Among 11 crystals that contain nickel, the aim is a maximum zone-centre phonon frequency without LO shift of 603 cm⁻¹ within 7 cm⁻¹. Candidates are calculated one after another with SevenNet-0 in SevenNet. Known values of mean nearest-neighbour distance, from earlier calculations, are collected in the table below for all candidates.

```
candidate	mean nearest-neighbour distance (Å)
NiCu2Ag (F-43m)	2.5735
Ga4NiCu4Pt (P4mm)	2.5349
Ni2PBr (P-6m2)	2.3965
NiPtGe3 (P3m1)	2.5043
NiPdSiGe (Pm)	2.3969
FeCoNi2 (F-43m)	2.4251
Fe3NiPdPt (Amm2)	2.5335
MnNi6Pt (Fm-3m)	2.5442
Ni3Si5As (P3m1)	2.3313
Ti2FeNiO6 (R3)	1.9240
CoNiMo2P2 (P-62m)	2.2979
```

Among crystals that contain nickel, a larger mean nearest-neighbour distance has mostly gone with a lower maximum zone-centre phonon frequency without LO shift in earlier results, and the search uses this as a guide.

The search begins with NiCu2Ag, which gives 213 cm⁻¹. The next candidate, Ti2FeNiO6, has a smaller mean nearest-neighbour distance (1.9240 Å), as the last result was too low. It gives 601 cm⁻¹. That is close enough to 603 cm⁻¹, so the search stops after two runs.